We have 8 crystals of space group I4_1md. We look for one with an effective hole mass of 0.546 mₑ, within 0.070 mₑ. Each candidate is calculated separately with PBEsol, using GPAW. Start with what is known. Earlier calculations give the following minimum direct gaps for the candidates.

```
candidate   minimum direct gap (eV)
ScTaO4                          3.5
B2TeS2                          1.7
MgAl2Se2S2                      1.7
Sb2TeS2                         1.1
HfTiO4                          2.5
TiSiO4                          1.6
SnSiO4                          2.4
SiCO4                           4.8
```

Among crystals of space group I4_1md, a larger minimum direct gap mostly goes with a larger effective hole mass. This is known from earlier results, and it guides our choice.

First we calculate SnSiO4. This gives 1.376 mₑ. Too high. We move to a smaller minimum direct gap and choose Sb2TeS2 (1.1 eV). This gives 0.522 mₑ. With 0.522 mₑ, Sb2TeS2 meets the target. The search is over after two runs.